The aim is to find, among 12 crystals that contain bismuth, one with a band gap of 0.514 eV within 0.030 eV. Candidates are calculated one at a time with r2SCAN+D3(BJ) in the unnamed plane-wave code. The crystal structures had been relaxed beforehand with a different method, PBE+D3(BJ).

For all candidates the mean atomic mass is known in advance, as listed here.

```
candidate     structure  mean atomic mass (u)
AuBiBr4            Cmmm                 120.9
Bi3SbTe5Se           Cm                 146.6
BiSbS3               Cm                  85.4
BiSb3Te2Se3S         Cm                 109.8
BiSb3Se5S            Cm                 100.1
BiSb3TeSe4S          Cm                 105.0
AuBiH4             Cmmm                  68.3
BiSbTe3            C2/m                 142.7
AuBiF4             Cmmm                  80.3
BiF5               I4/m                  50.7
BiSb3Te5S            Cm                 124.4
InBiTe3            C2/m                 141.3
```

Within crystals that contain bismuth, earlier data show that crystals with a higher mean atomic mass mostly have a smaller band gap. This is used to direct the search.

First, BiF5 is calculated, giving 2.590 eV.

This is too high, so a crystal with a higher mean atomic mass is taken next: BiSbTe3, whose mean atomic mass is 142.7 u. It gives 0.208 eV.

By a linear estimate from the last two results, the target corresponds to a mean atomic mass of about 130.9 u. The nearest remaining candidate is BiSb3Te5S, at 124.4 u. It gives 0.296 eV.

A straight line through the last two results puts the target at a mean atomic mass of about 79.1 u. Of the candidates left, AuBiF4 comes nearest (80.3 u), and it gives 0.834 eV.

The last two results, joined by a straight line, point to a mean atomic mass near 106.5 u. The closest remaining candidate, BiSb3TeSe4S (105.0 u), gives 0.497 eV.

This lies within the tolerance of the target, and the crystal is the one looked for. The search ends after five runs.